The target is a volume per atom of 16.501 Å³ for Ba3SrNb2O9 (P6_3/mmc), with a tolerance of 0.020 Å³. The setting varied is biaxial strain in the (0001) plane, and each point is calculated with r2SCAN in VASP. The accessible settings are limited to -2.25, -1.5, -0.75 and 0 %.

Starting from -2.25 % gives 16.215 Å³. The current value is too low. It is known that stretching a crystal usually gives it more volume. Accordingly, -1.5 % comes next and yields 16.361 Å³.

The last two runs, joined by a straight line, point to about -0.78 %. At -0.75 %, the nearest setting available, the result is 16.502 Å³. With the result this close to 16.501 Å³, within the tolerance, no further runs are needed. The search took three runs.

The runs, in the order in which they were made:

```
strain (%)  volume per atom (Å³)
-2.25                     16.215
-1.5                      16.361
-0.75                     16.502
```